For Ta2VMoO8 (Cm), we look for the biaxial strain in the (001) plane that brings the density to 6.74 g/cm³, within 0.01 g/cm³. Each setting is calculated with PBE, using the unnamed plane-wave code. Possible runs are restricted to the settings -1, -0.5, 0, +0.5 and +1 %.

The first run, at 0 %, gives 6.66 g/cm³.

The value so far is too low. Since stretching a crystal usually lowers its density, the next setting should lie on the side that corrects this, so the next run uses -1 %. It gives 6.74 g/cm³.

The result falls within the tolerance. No further runs are needed.